# Lattice parameter c of AlBSb2 (P-4m2) as a function of share of Sb replaced by P

The runs below seek the share of Sb replaced by P at which AlBSb2 (P-4m2) has a lattice parameter c of 5.8015 Å, within 0.0400 Å. All of them were carried out with MACE-MPA-0 in MACE 0.3.16. The settings available for runs are 0, 25, 50, 75 and 100 %, and each run uses exactly one of them.

At 50 %, the starting point, the calculation yields 5.5344 Å. Because the value falls short of the target and the right direction cannot be told from a single run, a second run is placed at 0 %, with the result 6.1453 Å. According to a linear estimate based on the last two runs, the target is reached at about 28 %. The nearest available setting is 25 %, where the result is 5.8146 Å. This is within the tolerance of the target, so the search ended here after three runs.